We search 12 crystals of space group Pmmm for a maximum atomic spin moment of 2.50 μB, within 0.07 μB, calculating one candidate after another with WC as implemented in GPAW. The geometries were taken from an earlier relaxation carried out with PBEsol. Each candidate's density of states near the Fermi level has been calculated before, and the values are gathered here.

| candidate | DOS within 0.2 eV of the Fermi level (states/eV per atom) |
|---|---|
| FeNi2Pt | 1.06 |
| AlCo2Ni | 1.22 |
| Mn3In2Re3C2 | 0.83 |
| FeCoPt2 | 1.01 |
| Fe2CoPd | 1.02 |
| AlFeNiIr | 0.86 |
| Mn2AlAu | 0.80 |
| Fe2NiPt | 0.63 |
| AlCoNiIr | 1.24 |
| MnFeNiPt | 1.11 |
| Fe2CoPt | 1.10 |
| FeCoPd2 | 1.00 |

For crystals of space group Pmmm, a higher density of states near the Fermi level has mostly gone along with a smaller maximum atomic spin moment in earlier results. That trend guides which candidate to try.

Starting with Fe2CoPt, the calculation gives 2.62 μB. With the result above the target, we try MnFeNiPt, whose density of states near the Fermi level of 1.11 states/eV per atom is higher. Its result is 2.51 μB. This is the crystal we were looking for, so the search stops here.